**Selecting from crystals of space group P-6m2 by Debye temperature**

This search covers 13 crystals of space group P-6m2. It seeks a Debye temperature of 431.06 K (tolerance 20.00 K) and calculates it with PBEsol in the unnamed code for one candidate at a time.

Candidates and their mean nearest-neighbour distance, known from earlier calculations:

| candidate | mean nearest-neighbour distance (Å) |
|---|---|
| Cu3Pd3Sn2 | 2.68 |
| AlRuWC | 2.23 |
| TaNb4C2N3 | 2.21 |
| TaNb5N6 | 2.19 |
| Ta3Nb2N5 | 2.21 |
| CrMoCN | 2.06 |
| Zr2TiNbN4 | 2.19 |
| Co2SeS | 2.33 |
| Mo2AlC | 2.31 |
| BaSrO2 | 2.61 |
| Sc2GaInO6 | 2.03 |
| W2P3 | 2.32 |
| RhRu3 | 2.62 |

Earlier results show a pattern for crystals of space group P-6m2. Those with a larger mean nearest-neighbour distance mostly have a lower Debye temperature, which guides the next pick.

The first candidate is Zr2TiNbN4. Its Debye temperature comes out at 687.66 K. The result exceeds the target, so the search moves to a larger mean nearest-neighbour distance: BaSrO2 (2.61 Å) yields 321.75 K. Below the target. A smaller mean nearest-neighbour distance is tried with Co2SeS (2.33 Å), which gives 310.21 K. Co2SeS goes the wrong way despite its mean nearest-neighbour distance. Other factors count too, and the search continues. To bring the value up, TaNb4C2N3 follows, whose mean nearest-neighbour distance of 2.21 Å is smaller. Result: 673.55 K. A linear estimate gives a mean nearest-neighbour distance of about 2.29 Å. The closest remaining candidate is Mo2AlC, at 2.31 Å, with 587.20 K. Too high. Next comes W2P3, with a larger mean nearest-neighbour distance of 2.32 Å, giving 418.65 K. With this result the search is complete: this crystal meets 431.06 K.